We search among 12 crystals of three elements for one with a density of 5.53 g/cm³ within 0.30 g/cm³, computing one candidate at a time with PET-OMat-S in UPET. The following table gives the known mean atomic mass of each candidate:

```
candidate	structure	mean atomic mass (u)
LaCrGe2	Cmcm	84
Ti3WSi8	Cm	46
PbHF	half-Heusler	76
Al2Cu3Ru3	R-3m	68
SrAlPt	P-6m2	103
GePb2C	R3m	125
GdYBi2	R-3m	166
FeCo2Pt	P-6m2	92
NbWMo2	Cmmm	117
Zr3HfO8	I-42m	48
MnCo2Pt	P4mm	92
ScCrH2	Pmmm	25
```

Earlier results for crystals of three elements show that those with a higher mean atomic mass mostly have a higher density. This guides the choice of the next candidate.

We start with PbHF. The calculation gives 7.33 g/cm³. To lower the result, we pick Ti3WSi8, whose mean atomic mass is lower at 46 u. The calculation gives 5.34 g/cm³. The result lies within the tolerance. We take this crystal as the answer and end the search.